**A target volume per atom among crystals that contain rhodium**

The question is which of 15 crystals that contain rhodium has a volume per atom of 14.0 Å³, within 0.3 Å³. The volume per atom is calculated with PBEsol in VASP, one candidate at a time. The mean atomic mass is already known for each candidate. It is listed below.

| candidate | mean atomic mass (u) |
|---|---|
| AlGaCu2Rh2Ru2 (P4mm) | 79 |
| AuRh (P4/nmm) | 150 |
| CoRh (P4/nmm) | 81 |
| Ag2RhRu (P4/mmm) | 105 |
| RhPb (CsCl type) | 155 |
| Al6NiRh2Ru3 (Cmmm) | 61 |
| Al6Co2Pt2RhRu (I4mm) | 73 |
| RhIr (Pmmn) | 148 |
| HfRhSn (P-62m) | 133 |
| Al6Co5Rh (P4/mmm) | 47 |
| CeRh3B (Pm-3m) | 92 |
| GaRh (P2_13) | 86 |
| Al4CoPtRh2 (Cmmm) | 71 |
| LuMnRh2 (Heusler) | 109 |
| Co3RhRu2 (P3m1) | 80 |

For crystals that contain rhodium, earlier data link mean atomic mass and volume per atom. A higher mean atomic mass mostly comes with a larger volume per atom. The search follows this link. The first crystal tried is AlGaCu2Rh2Ru2, with a volume per atom of 12.9 Å³. The result is below the target. The next candidate should have a higher mean atomic mass. That is CeRh3B, at 92 u, which gives 14.6 Å³. A linear estimate from the last two results points to a mean atomic mass near 87 u. The closest remaining candidate is GaRh (86 u). Its result is 13.9 Å³. This crystal is the one that was searched for.